Problem: which of 12 crystals of space group Pm has a maximum zone-centre phonon frequency without LO shift of 652.9 cm⁻¹, to within 10.0 cm⁻¹? We calculate the maximum zone-centre phonon frequency without LO shift with SevenNet-0 in SevenNet, one candidate at a time. The mean nearest-neighbour distance of every candidate is already known from previous calculations. The values are collected here:

```
candidate,mean nearest-neighbour distance (Å)
Ni4Pt3IrSi8,2.3603
ZrHfGe2O8,1.8558
Ni2PdRuSi4,2.3809
Pt4Si3Ge,2.4304
Ge3Sn2Pb3,2.7643
Pt3IrSi3Ge,2.4457
Zr2HfWSi4,2.5829
Pd3IrSi3Ge,2.4556
Sc3InO6,2.0769
PdPt3Si4,2.4428
Mg3Zn2CdS6,2.4162
Ni3IrSi3Ge,2.3498
```

For crystals of space group Pm, earlier results suggest a simple rule: a larger mean nearest-neighbour distance usually means a lower maximum zone-centre phonon frequency without LO shift. We let this rule steer the search.

1. Our first candidate, Pd3IrSi3Ge, gives 329.1 cm⁻¹.
2. The result is below target, so ZrHfGe2O8, with a smaller mean nearest-neighbour distance of 1.8558 Å, is next. It gives 850.5 cm⁻¹.
3. From the last two results, a linear estimate gives a mean nearest-neighbour distance of about 2.0831 Å. Among the crystals not yet calculated, Sc3InO6 is closest with 2.0769 Å. Its result is 655.8 cm⁻¹.

We have found the crystal we were looking for, after three runs.